To see where the mean nearest-neighbour distance of SiC (P6_3mc) comes to 1.8882 Å within 0.0004 Å, I varied the biaxial strain in the (10-10) plane and calculated each case with PBEsol in VASP. Of all the settings, only -0.5, 0, +0.5 and +1 % are open to me for runs.

Starting at +0.5 %, I got a value of 1.8875 Å.

The value so far was too low. Since stretching a crystal usually moves its atoms apart, I knew which side to go to, and the next run at +1 % gave 1.8893 Å.

I could not find a setting within the tolerance. The target, 1.8882 Å, lies between what I got for +0.5 % and for +1 %, which are next to each other in the list. +0.5 % is closer, with 1.8875 Å, and linear interpolation suggests the target would be reached near +0.69 %.